## AlGaIn2P4 (Pm) with the share of P replaced by Si varied to match a required maximum gap near the Fermi level

Task: find the share of P replaced by Si that gave AlGaIn2P4 (Pm) a maximum gap near the Fermi level of 0.6 eV, to within 0.1 eV. The calculations were done with r2SCAN in VASP 6.6.1. Runs could be carried out only at 0, 6.25, 12.5 and 25 %, so the search was restricted to these settings.

We began at 6.25 % and obtained 1.4 eV. As the first value was too high and its trend unknown, a second run was made at 0 %, which gave 1.6 eV. The linear estimate from the last two runs was about 31.2 %. The closest setting available was 25 %, and it gave 0.6 eV. The result was close enough to 0.6 eV, within the tolerance, and the search stopped here.